This section searches 9 crystals that contain vanadium for one with a density of 6.97 g/cm³ to within 0.20 g/cm³, calculating the density of each candidate in turn with LDA in Quantum ESPRESSO 7.5. The mean atomic mass of each candidate is already known:

```
candidate,structure,mean atomic mass (u)
LiLaVAs2,Pmmm,69.3
Ti2Nb2VN5,R3m,40.3
VPt2,Immm,147.0
KVSO6,P2_12_12_1,24.2
V7Pt,Im-3m,69.0
ZrV2,cubic Laves,64.4
TaVN2,P-6m2,65.0
VWO4,Cmmm,49.8
VRu,CsCl type,76.0
```

The selection uses a trend seen in earlier results for crystals that contain vanadium: a higher mean atomic mass mostly comes with a higher density. VWO4 is taken first. Result: 8.29 g/cm³. The result is too high. Ti2Nb2VN5, with a lower mean atomic mass of 40.3 u, follows and gives 7.09 g/cm³. This is within the tolerance of the target, so this crystal is the one sought.